Setting the strain normal to the plane of In2CS (R3m) by means of biaxial strain in the (0001) plane

The target is a strain normal to the plane of -1.1 % for In2CS (R3m), with a tolerance of 0.1 %. The setting varied is the biaxial strain in the (0001) plane. Each run uses PBEsol in VASP. Calculations are available only at -2, -1, +1 and +2 %.

The starting point is +1 %. There the value is -0.5 %. A result that is too high calls for a change of setting. The change is chosen because a crystal that is stretched in a plane usually gets thinner across it. +2 % is taken next. It yields -1.1 %. This is within the tolerance. The search ends here.